## Share of S replaced by Se needed for a given density in SrS (rock salt)

Which share of S replaced by Se gives SrS (rock salt) a density of 4.24 g/cm³, to within 0.04 g/cm³? PBE runs in Quantum ESPRESSO 7.5 settle this. The accessible settings are limited to 0, 25, 50, 75 and 100 %.

First run: 100 %, giving 4.44 g/cm³. An extreme setting was tried first, and its value is too high. The search therefore moves to the remaining side, starting with 50 %, which yields 4.03 g/cm³.

Drawing a straight line through the last two results puts the target near 76 %. The run at 75 %, the nearest setting, gives 4.24 g/cm³. This matches the target of 4.24 g/cm³ within the tolerance, so the search ends after three runs.

Summary of all runs, in chronological order:

| share replaced (%) | density (g/cm³) |
|---|---|
| 100 | 4.44 |
| 50 | 4.03 |
| 75 | 4.24 |